We searched 10 crystals that contain indium for one with an effective electron mass of 0.103 mₑ, within 0.010 mₑ. Each candidate was calculated in turn with HSE06 in VASP 6.6.1. We list below the minimum direct gap of each candidate. The values come from earlier calculations.

```
candidate      structure  minimum direct gap (eV)
CaInAsO           P6_3mc                    1.587
InP          zinc blende                    1.404
Na2InH4BrO4       P4/nmm                    4.784
ScInAg2S4         P222_1                    2.523
In2S3               R-3c                    1.711
InSiCN              P3m1                    2.724
In4GeP2Te          I-42m                    0.579
InAsF6               R-3                    5.181
CaIn2O4           spinel                    3.565
AlInO3               R3c                    4.191
```

We guided the choice by a trend seen in earlier results for crystals that contain indium. Those with a larger minimum direct gap mostly show a larger effective electron mass.

Na2InH4BrO4 was calculated first. It gives 0.427 mₑ. To lower the result, we chose ScInAg2S4, whose minimum direct gap is smaller (2.523 eV). This gives 0.316 mₑ. The result exceeds the target. In4GeP2Te, with its smaller minimum direct gap of 0.579 eV, gives 0.047 mₑ. A straight line through the last two results points to a minimum direct gap near 0.984 eV. The nearest candidate left is InP (1.404 eV), and it gives 0.084 mₑ. A straight line through the last two results puts the target at a minimum direct gap of about 1.828 eV. Of the remaining candidates, In2S3 comes nearest (1.711 eV). It gives 0.109 mₑ. This crystal meets the target of 0.103 mₑ, and the search ends.